Choice of biaxial strain in the (001) plane for a required minimum direct gap in Al2GaInO6 (Cm)

Task: find the biaxial strain in the (001) plane at which the minimum direct gap of Al2GaInO6 (Cm) reaches 2.690 eV, within 0.007 eV. Calculations use LDA in VASP 6.6.1. The run grid is fixed at -1, -0.5, 0, +0.5 and +1 %. Points between these settings cannot be run.

We begin at +1 % and get 2.620 eV.

The first run used a setting at the end of the range. Its result was too low. Only settings on one side remain. The next run uses 0 %. It gives 2.691 eV.

This falls within the tolerance, and the search is done.

By interpolation, the setting for exactly 2.690 eV is about +0.014 %.